Crystals that contain sulfur: locating a crystal with a prescribed maximum zone-centre phonon frequency without LO shift

From 11 crystals that contain sulfur, a crystal with a maximum zone-centre phonon frequency without LO shift of 313.37 cm⁻¹, within 4.00 cm⁻¹, was sought. Each candidate was calculated individually with r2SCAN in the unnamed plane-wave code.

The table below gives the volume per atom for each candidate, as obtained in previous calculations.

```
candidate    structure  volume per atom (Å³)
Bi4TeSO4          Cmmm                19.146
Ca2MgS3             Cc                27.951
Zr2HfS6          P-3m1                20.274
Cu2ZnSnS4        I-42m                19.812
CuInS2            P3m1                21.288
ThSbS           P4/nmm                25.234
CdAu2PbTeS3         Cm                27.179
TiS          NiAs type                14.833
Hg2SeS            P3m1                27.773
Mg2GaAgS4        I-42m                22.109
Zn2CdSe2S         P3m1                23.584
```

Candidates were selected using the trend found earlier for crystals that contain sulfur: a larger volume per atom mostly came with a lower maximum zone-centre phonon frequency without LO shift.

The first candidate was CuInS2, for which the maximum zone-centre phonon frequency without LO shift came out as 338.68 cm⁻¹. The next candidate, Zn2CdSe2S, was chosen for its larger volume per atom of 23.584 Å³, because the previous value was too high. It gave 310.67 cm⁻¹. This value agreed with the target of 313.37 cm⁻¹ within the tolerance, and the crystal was taken as the one sought.